We search 13 hafnium-doped crystals that contain nitrogen for one with a substitution energy of -0.583 eV, within 0.050 eV. Each candidate is calculated in turn with PET-OMAD-S in UPET.

For each candidate the distance to the site's neighbours is already known from earlier calculations:

| candidate | crystal structure | defect | mean distance to neighbours (Å) |
|---|---|---|---|
| ZrTi2N3 | P-3m1 | Hf-doped, cell of 24 atoms | 2.212 |
| Ti3CN2 | P-3m1 | Hf-doped, cell of 24 atoms | 2.185 |
| Y2Sc2AlN5 | R3m | Hf-doped, cell of 30 atoms | 2.235 |
| ZrTiTe2N | – | Hf-doped, sheet, cell of 35 atoms | 2.232 |
| Ti2CN | R-3m | Hf-doped, cell of 28 atoms | 2.183 |
| TiTaCN | P4/mmm | Hf-doped, cell of 32 atoms | 2.216 |
| YSc2N3 | P-3m1 | Hf-doped, cell of 36 atoms | 2.234 |
| CaN2 | I4/mmm | Hf-doped, cell of 24 atoms | 2.391 |
| TiNb3N4 | Imm2 | Hf-doped, cell of 32 atoms | 2.229 |
| YScInN3 | P3m1 | Hf-doped, cell of 24 atoms | 2.245 |
| TaNbN2 | P-6m2 | Hf-doped, cell of 36 atoms | 2.246 |
| Ta2NbN3 | R32 | Hf-doped, cell of 24 atoms | 2.246 |
| TaN | WC type | Hf-doped, cell of 36 atoms | 2.248 |

Among hafnium-doped crystals that contain nitrogen, a larger distance to the site's neighbours has in earlier results mostly gone with a lower substitution energy, and we use this to pick the next candidate.

1. We start with Hf-doped ZrTi2N3, which gives -0.024 eV.
2. This is too high, so we go to a crystal with a larger distance to the site's neighbours: Hf-doped TaN, whose distance to the site's neighbours is 2.248 Å. It gives -0.595 eV.

So this is the crystal that matches the target of -0.583 eV, and the search ends.